There are 10 crystals that contain carbon to choose from, and the goal is an effective electron mass of 1.1 mₑ within 0.1 mₑ. Candidates are calculated in turn with AM05 in VASP 6.6.1.

Earlier calculations already provide the band gap of all candidates:

| candidate | band gap (eV) |
|---|---|
| CaCN2 (R-3m) | 3.68 |
| ZrSiC2 (R3m) | 0.95 |
| Mg2Ag2CS (P4mm) | 0.42 |
| HfSnC2 (P-4m2) | 0.55 |
| GeC3O8 (C2) | 3.88 |
| Cs2PtC2 (P-3m1) | 1.16 |
| HfSiC2 (P3m1) | 1.22 |
| SiSnC2 (P3m1) | 1.07 |
| CO2 (P6_222) | 6.19 |
| Ge2CO6 (C222) | 3.13 |

Earlier results for crystals that contain carbon show that those with a larger band gap mostly have a larger effective electron mass. That guides the choice of the next candidate.

1. I started with CaCN2 and got an effective electron mass of 0.6 mₑ.
2. To bring the value up, the next candidate has a larger band gap: CO2 (6.19 eV). The result is 1.2 mₑ.

That is within the tolerance, so this crystal is the one being looked for.